## Finding the right biaxial strain in the (110) plane for a target band gap in ScBiTeO2 (I4mm)

Using TASK in GPAW, I looked for the biaxial strain in the (110) plane at which the band gap of ScBiTeO2 (I4mm) equals 1.519 eV to within 0.010 eV. Before these calculations, I had relaxed the crystal structures with PBEsol. The settings available to me were limited to -3, -2, -1 and 0 %.

At -1 %, the result is 1.455 eV.

That is too low, and one run does not tell me which way to go, so I tried 0 % next. It gives 1.340 eV.

Fitting a straight line to the last two runs points to about -1.6 %. The nearest setting, -2 %, gives 1.514 eV.

That meets the target: at -2 %, the value is 1.514 eV, after three runs in total.